**Which biaxial strain in the (0001) plane gives Sn3PO4F3 (R3) the wanted energy above the undeformed crystal**

Goal: find the biaxial strain in the (0001) plane at which the energy above the undeformed crystal of Sn3PO4F3 (R3) reaches 0.31 meV/atom, within 0.04 meV/atom. Calculations with PBE in Quantum ESPRESSO are used to answer this. Available settings for the runs: -1, -0.5, +0.5 and +1 %, and no others.

The search starts at +0.5 %, which gives −0.14 meV/atom. The value lies below the target. Since one run cannot tell which direction helps, a second is made at −1 %, with 0.72 meV/atom. The target lies between the results at −1 % and +0.5 %, so the next run is at −0.5 %, between the two. It gives 0.29 meV/atom. That meets the target: −0.5 % gives 0.29 meV/atom, after three runs in total.